### A target electron affinity among films with (10-10) faces

Question: which of 10 films with (10-10) faces has an electron affinity of 2.83 eV, within 0.10 eV? The electron affinity is calculated with revTPSS in VASP, one candidate at a time. Before these calculations, the crystal structures had been relaxed with PBEsol.

The band gap of every candidate is known from earlier calculations and listed below.

| candidate | crystal structure | film | band gap (eV) |
|---|---|---|---|
| Si(10-10) | P6_3/mmc | 13.3 Å, H-capped | 0.7 |
| BeO(10-10) | wurtzite | 9.3 Å | 5.9 |
| GeC(10-10) | wurtzite | 14.0 Å, H-capped | 2.4 |
| AlN(10-10) | wurtzite | 10.8 Å | 2.8 |
| CdTe(10-10) | – | 12 Å, Te at the surface | 1.5 |
| HgS(10-10) | P6_3mc | 7.2 Å | 0.5 |
| Cd3Te2S(10-10) | – | 12 Å, S at the surface | 1.3 |
| ZnBe3Cd2Te3Se3(10-10) | P31m | 12.2 Å | 2.0 |
| Cd3Te2Se(10-10) | – | 12 Å, Se at the surface | 1.4 |
| CdS(10-10) | wurtzite | 14.3 Å | 1.6 |

Among films with (10-10) faces, those whose band gap is larger have mostly shown a smaller electron affinity in earlier results. The search uses this as a guide.

First candidate: CdTe(10-10), with an electron affinity of 3.83 eV.

This is too high. The next candidate should have a larger band gap. AlN(10-10), at 2.8 eV, gives 2.85 eV.

This is the crystal that was wanted, and the search ends.